At which pressure does the mean nearest-neighbour distance of Sc2Sb2Te3Se3 (Pm) reach 2.7243 Å, within 0.0010 Å? r2SCAN+D3(BJ) calculations in VASP are used to find out. No settings other than 0, 1, 2 and 4 GPa can be run.

Starting from 0 GPa gives 2.7453 Å. Because pressure usually brings the atoms closer together, a value that is too high points to 1 GPa as the next setting. That run gives 2.7402 Å. A straight line through the last two results puts the target near 4.1 GPa. We run the nearest available setting, 4 GPa, and get 2.7244 Å. With the result this close to 2.7243 Å, within the tolerance, no further runs are needed. The search took three runs.